## Finding a crystal with a given density of states near the Fermi level among crystals of space group P-31m

We search 12 crystals of space group P-31m for one with a density of states near the Fermi level of 0.484 states/eV per atom, within 0.040 states/eV per atom. One candidate at a time is calculated with PBEsol in FLEUR. Before these calculations, the structures had been relaxed with r2SCAN, which is a different method. Below, the candidates are listed together with their mean atomic mass, which is known beforehand.

```
candidate  mean atomic mass (u)
SrPt2O6                   63.75
Ta2C                     124.64
Y6O                       78.49
W2C                      126.56
MgW2O6                    54.22
SrBi2S6                   77.55
SrPd2O6                   44.05
Mo2C                      67.97
Ta2N                     125.30
Nb2C                      65.94
SrBi2Se6                 108.82
Sc6O                      40.82
```

Among crystals of space group P-31m, a higher mean atomic mass mostly goes with a lower density of states near the Fermi level, as earlier results show. We use this to choose among the candidates. Starting with SrPt2O6, we obtain 1.091 states/eV per atom. Too high. Following the rule of thumb, we pick SrBi2Se6, with a higher mean atomic mass of 108.82 u. The result is 0.523 states/eV per atom. SrBi2Se6 meets the target with 0.523 states/eV per atom. The search took two runs.